We have 11 sheets that contain cadmium. We want one with an energy above the bulk of 0.308 J/m², give or take 0.020 J/m². Each candidate is calculated in turn, using PET-MAD-S 1.6+D3(BJ) in UPET.

Each candidate's mean nearest-neighbour distance is known from earlier calculations. The table lists them.

```
candidate          form  mean nearest-neighbour distance (Å)
CdBiClO2   single layer                                 2.20
TiCdCl6    single layer                                 2.39
CdMoTeO6       2 layers                                 1.86
AlInCdS4   single layer                                 2.37
CdBr2          2 layers                                 2.78
CdHgPCl        3 layers                                 2.53
CdI2           4 layers                                 2.99
Cd2SbPS6       2 layers                                 2.29
CaCdI4     single layer                                 3.03
CdCl2          3 layers                                 2.64
CdPb3O4    single layer                                 2.28
```

We can use a trend seen in sheets that contain cadmium. Those with a larger mean nearest-neighbour distance mostly have a lower energy above the bulk.

The first candidate is CdBr2. Its energy above the bulk comes out at 0.247 J/m². Since the value is too low, a crystal with a smaller mean nearest-neighbour distance is chosen next. This is CdCl2, with 2.64 Å, and it gives 0.236 J/m². The result for CdCl2 moved away from the target. This goes against the rule of thumb. So the mean nearest-neighbour distance is not all that counts. We carry on. To bring the value up, the next candidate has a smaller mean nearest-neighbour distance: CdHgPCl (2.53 Å). The result is 0.296 J/m². So this is the crystal that matches the target of 0.308 J/m². The search ends.